**A target formation energy and where to find it among crystals of space group I4_1/amd**

Among 10 crystals of space group I4_1/amd, one is sought whose formation energy is −0.97 eV/atom within 0.09 eV/atom. Calculations with SevenNet-0 in SevenNet are run on one candidate after another. From earlier calculations, we already know the mean nearest-neighbour distance of every candidate. The table lists them.

```
candidate  mean nearest-neighbour distance (Å)
NbBO4                                    1.580
LiFeSe2                                  2.469
ZnSnO2                                   2.083
BSbO4                                    1.589
Cu2SiO4                                  1.737
MnCdSe2                                  2.769
ZrHfO4                                   2.206
BaAg2O2                                  2.209
TaBO4                                    1.577
ZrSiS4                                   2.214
```

Earlier results for crystals of space group I4_1/amd show that those with a larger mean nearest-neighbour distance mostly have a higher formation energy. We use this to choose the next candidate. First up is ZrHfO4, with a formation energy of −3.41 eV/atom. The result is too low. We move to MnCdSe2, whose mean nearest-neighbour distance is larger at 2.769 Å, and get −0.43 eV/atom. The last result sits above the target. Next comes ZrSiS4, with its smaller mean nearest-neighbour distance of 2.214 Å, and it gives −0.93 eV/atom. That fits the target of −0.97 eV/atom. The crystal is found after three runs.